Strain along [0001] under uniaxial stress as a control on the volume per atom of CdS (wurtzite)

We ask at which strain along [0001] under uniaxial stress the volume per atom of CdS (wurtzite) reaches 25.00 Å³, within 0.02 Å³, and answer with Stillinger-Weber calculations in LAMMPS. Runs are available at 0, +1, +2 and +3 % and at no other setting, so the answer must be one of these.

We start with 0 % and obtain 24.83 Å³. The value so far is too low. Since stretching a crystal usually gives it more volume, we move to +2 %, which gives 25.14 Å³. We fit a straight line to the last two runs and read off about +1.1 %. The run at +1 %, nearest to that, gives 24.99 Å³. This result meets the target within the tolerance, and the search ends.